At which share of Te replaced by S does the mean nearest-neighbour distance of InSiTe3 (single layer) reach 2.571 Å, within 0.020 Å? We answer this with r2SCAN calculations in VASP. The calculations can be run at 0, 16.7, 66.7, 83.3 and 100 % and at no other settings.

A first run at 83.3 % yields 2.278 Å. Too low, but one run alone gives no direction. A second run at 66.7 % gives 2.320 Å.

The direction was right, the step too short. At 16.7 %, further on, the result is 2.470 Å. Not far enough yet. Going further, to 0 %, gives 2.574 Å. This meets the target of 2.571 Å within tolerance, and the search ends after four runs in total.

The table below lists all runs described above, in the order in which they were made.

\begin{tabular}{lr}
\hline
share replaced (\%) & mean nearest-neighbour distance (Å) \\
\hline
83.3 & 2.278 \\
66.7 & 2.320 \\
16.7 & 2.470 \\
0 & 2.574 \\
\hline
\end{tabular}